Using PBEsol in the unnamed code, we calculate the effective electron mass of one candidate after another from 12 crystals of three elements until one comes within 0.030 mₑ of 0.287 mₑ.

The table below lists the minimum direct gap of each candidate, taken from earlier calculations.

| candidate | minimum direct gap (eV) |
|---|---|
| ScAlO3 (cubic perovskite) | 2.27 |
| ZnCd3Se4 (P-43m) | 0.62 |
| Zn2HgSe3 (P1) | 0.55 |
| La2Sn2O7 (Fd-3m) | 2.85 |
| Na2ClF (P4/mmm) | 5.18 |
| Li4AsH (I4_1/a) | 1.36 |
| TaSbO5 (I4mm) | 2.03 |
| SrZnF4 (Cmc2_1) | 4.66 |
| Ba2ZnH6 (I4/mmm) | 2.39 |
| ZrSi3O8 (P-4m2) | 4.81 |
| Cd5Se2S3 (I-4m2) | 0.72 |
| Mg6SeS5 (P-62m) | 3.14 |

Since earlier results for crystals of three elements show the effective electron mass mostly to be larger when the minimum direct gap is larger, the candidates are chosen with this in mind. Starting with La2Sn2O7, we obtain an effective electron mass of 0.348 mₑ. The result is above the target. We therefore move to a smaller minimum direct gap and take Ba2ZnH6 (2.39 eV), which gives 0.433 mₑ. Contrary to the rule of thumb, Ba2ZnH6 takes us further from the target. Clearly minimum direct gap is not the only factor, and we continue. Since the value exceeds the target, the next candidate should have a smaller minimum direct gap. This is Li4AsH, at 1.36 eV, which yields 0.304 mₑ. That matches the target, 0.287 mₑ, and the search ends here.